**Biaxial strain in the (001) plane and the density of Si5Sn (I-4m2)**

The question addressed here is at which biaxial strain in the (001) plane the density of Si5Sn (I-4m2) comes to 3.16 g/cm³ within 0.01 g/cm³. Calculations with PET-MAD-S 1.6 in UPET 0.3.1 provide the answer. Calculations are available only at the settings -3, -1.5, 0, +1.5 and +3 %.

The search begins at -3 %, where the result is 3.33 g/cm³.
The value obtained so far is too high. Since stretching a crystal usually lowers its density, the next run uses 0 %, which gives 3.21 g/cm³.
Following a straight line through the two latest results leads to about +1.2 %. The nearest setting, +1.5 %, produces 3.16 g/cm³.
The result therefore matches the target of 3.16 g/cm³ within the tolerance, and no further runs are needed.